The task is to find a crystal with a maximum zone-centre phonon frequency without LO shift of 134.9 cm⁻¹, within 10.0 cm⁻¹, among 10 crystals of space group Fd-3m. Each candidate is calculated separately with PET-OMat-S in UPET. Earlier calculations give the mean nearest-neighbour distance of every candidate. These values are collected in the following table.

| candidate | mean nearest-neighbour distance (Å) |
|---|---|
| Y2Ti2O7 | 2.035 |
| AlIn | 3.087 |
| CsCr2O6 | 1.996 |
| CsMo2O6 | 2.093 |
| RbRu2O6 | 2.052 |
| KOs2S6 | 2.478 |
| LiIn | 2.986 |
| LiAl | 2.745 |
| RbOs2S6 | 2.483 |
| LiGa | 2.697 |

Among crystals of space group Fd-3m, a larger mean nearest-neighbour distance has in earlier results mostly gone together with a lower maximum zone-centre phonon frequency without LO shift. The search draws on this tendency. For LiAl, the first candidate, the calculation yields 361.3 cm⁻¹. Since the value is too high, the next candidate should have a larger mean nearest-neighbour distance. For AlIn (3.087 Å), the result is 133.1 cm⁻¹. This meets the target of 134.9 cm⁻¹ within the tolerance. The crystal sought has been found after two runs.